### Adjusting uniaxial strain along z to reach a target pressure in Pd (fcc)

This search looks for the uniaxial strain along z that brings the pressure of Pd (fcc) to 4.6 GPa within 0.4 GPa. All runs use PBEsol in the unnamed code. At present, the calculations can be carried out at -3, -2.5, -2, -1.5, -1, -0.5, +0.5, +1, +1.5, +2, +2.5 and +3 % only.

At -0.5 %, the first result is 1.0 GPa.

The value so far is too low. Because stretching a crystal lowers the pressure in it, the next run uses -2.5 %, which gives 5.5 GPa.

The linear estimate through the last two points is about -2.10 %. At -2 %, the nearest setting available, the result is 4.3 GPa.

With this result inside the tolerance, no further runs are needed.